This search looks for a crystal among 10 crystals of space group F-43m whose elastic constant C44 comes to 95 GPa, to within 2 GPa. Each is calculated in turn with PBEsol in VASP.

Volume per atom of the candidates, from earlier calculations:

| candidate | volume per atom (Å³) |
|---|---|
| AlCu2Ag | 13.48 |
| InCu2Ag | 15.16 |
| GaCu2Ag | 13.57 |
| CuAgPdSn | 15.90 |
| CoNiCuSn | 12.80 |
| Li2CdAg | 16.88 |
| MgSc4CdO8 | 12.43 |
| LiMgPdSn | 16.60 |
| AlNiCu2 | 11.60 |
| MgAgPdSn | 17.49 |

Among crystals of space group F-43m, earlier results link a larger volume per atom to a lower elastic constant C44 in most cases. The search uses this to pick the next candidate. Starting with AlNiCu2, the elastic constant C44 comes out as 124 GPa. This is too high, so a crystal with a larger volume per atom comes next: GaCu2Ag, whose volume per atom is 13.57 Å³. It gives 66 GPa. Straight-line estimate for volume per atom: 12.59 Å³. Of the remaining crystals, MgSc4CdO8 (12.43 Å³) comes closest. Result 83 GPa. After three runs, the search stops here. The trend in the results and the search rule place the wanted volume per atom between 11.60 Å³ and 12.43 Å³, and no untried crystal has a value there. The nearest was MgSc4CdO8's, at 83 GPa.